**Finding the share of Nb replaced by Mo at which Ta2Nb3WC3N3 (P31m) reaches a target density**

Using PBEsol in VASP 6.6.1, we searched for the share of Nb replaced by Mo at which the density of Ta2Nb3WC3N3 (P31m) equalled 12.305 g/cm³ within 0.040 g/cm³. The available settings were 0, 33.3, 66.7 and 100 %, and no calculations were made between or beyond them.

At 33.3 %, the first calculation gave 12.035 g/cm³. As the first value was too low and its trend unknown, a second run was made at 66.7 %, which gave 12.229 g/cm³.

Moving the right way but not far enough, we took a further step to 100 %. It gave 12.412 g/cm³. The search stopped at the neighbouring settings 66.7 % and 100 %. Their results enclosed the target of 12.305 g/cm³, yet neither came within the tolerance. Of the two, 66.7 % came closer, giving 12.229 g/cm³. Interpolating in a straight line gave an estimate of about 81 %.